**A search over the share of Ga replaced by In for the lattice parameter a of GaSb (zinc blende)**

Using PBEsol as run in GPAW, calculations are performed for GaSb (zinc blende) at several values of the share of Ga replaced by In until its lattice parameter a lies within 0.02 Å of 6.40 Å. Only the settings 0, 25, 50, 75 and 100 % are available for the runs.

Starting at 100 %, the calculation returns 6.50 Å. With the first run at an extreme setting and its value too high, all remaining choices lay on one side. Of these, 75 % was taken next. Its result was 6.40 Å. This is close enough to the target to end the search, which took two runs in total.